The minimum direct gap of TiMnO3 (R3c) is to be brought to 0.98 eV, within 0.01 eV, by a suitable choice of biaxial strain in the (0001) plane. The calculations use LDA in CP2K. The calculations start from structures that had been relaxed beforehand with r2SCAN. For this question the available settings are -2.4, -1.6, -0.8 and 0 %. No other values can be computed.

The first run, at -1.6 %, gives 1.05 eV. This is too high. With only one run, the direction is not yet known, so a second run is made at 0 %. It gives 1.15 eV. A straight line through the last two runs reaches the target at about -2.72 %. The nearest available setting is -2.4 %, which gives 0.99 eV. The result lies within the tolerance, and the search stops here.

All runs from the preceding steps appear in the table below, kept in the order in which they were made.

| strain (%) | minimum direct gap (eV) |
|---|---|
| -1.6 | 1.05 |
| 0 | 1.15 |
| -2.4 | 0.99 |